We look among 13 crystals of space group P3m1 that contain carbon for an elastic constant C12 of 257.69 GPa, within 6.00 GPa. The elastic constant C12 is computed for a single candidate at a time, using MACE-MPA-0 in MACE 0.3.16. For each candidate, the volume per atom comes from earlier calculations. They are listed here.

```json
[
  {"candidate": "Zr2NbSiC4", "volume per atom (Å³)": 14.552},
  {"candidate": "Nb4MoCN4", "volume per atom (Å³)": 10.888},
  {"candidate": "TaSi4C5", "volume per atom (Å³)": 11.327},
  {"candidate": "ZrHfCN", "volume per atom (Å³)": 12.445},
  {"candidate": "Ta3W3C4", "volume per atom (Å³)": 12.266},
  {"candidate": "TaW2Mo3C6", "volume per atom (Å³)": 10.489},
  {"candidate": "Ti2NbSiC4", "volume per atom (Å³)": 12.861},
  {"candidate": "HfNbWC3", "volume per atom (Å³)": 11.336},
  {"candidate": "Hf2NbSiC4", "volume per atom (Å³)": 14.360},
  {"candidate": "PtSnPbC", "volume per atom (Å³)": 21.515},
  {"candidate": "TiAl2Mo3C2", "volume per atom (Å³)": 13.310},
  {"candidate": "Ta2Si3C5", "volume per atom (Å³)": 11.942},
  {"candidate": "PtSi5SnC5", "volume per atom (Å³)": 12.555}
]
```

For crystals of space group P3m1 that contain carbon, earlier results point one way. When the volume per atom is larger, the elastic constant C12 is mostly lower. That helps decide which candidate to try.

First up is TaSi4C5, with an elastic constant C12 of 122.32 GPa. That falls short. Next is TaW2Mo3C6, whose volume per atom is smaller at 10.489 Å³. The calculation yields 257.45 GPa. That is close enough to 257.69 GPa. The search among the crystals ends here.